# Picking a crystal with a set volume per atom from crystals of three elements

Calculations with PET-MAD-S 1.6, run in UPET 0.3.1, are made one candidate at a time to find which of 10 crystals of three elements reaches a volume per atom of 13.597 Å³, within 0.700 Å³. The known values of the mean atomic mass for all candidates are as follows.

```
candidate          mean atomic mass (u)
GaCuS2 (P3m1)                        49
RuMoN2 (R-3m)                        56
RbBaI3 (Pnma)                       121
NiRuGe2 (P2_1)                       76
SrSnPb2 (P4/mmm)                    155
TiNb2Si2 (P4/mbm)                    58
LiCdPd2 (Heusler)                    83
CuPd2Sn (P-6m2)                      99
VGe2B (R3m)                          52
In3SbAs2 (I-4m2)                    103
```

Earlier results indicate that, for crystals of three elements, the volume per atom is mostly larger where the mean atomic mass is higher. The choice of candidates follows this pattern.

Calculating CuPd2Sn first gives a volume per atom of 17.967 Å³.

To bring the value down, the search moves to a lower mean atomic mass. With 83 u, LiCdPd2 is chosen, and it gives 15.490 Å³.

A linear estimate from the last two results places the target near a mean atomic mass of 71 u. The closest remaining candidate is NiRuGe2 (76 u), which yields 13.389 Å³.

This crystal is the one that was looked for, and the search ends here.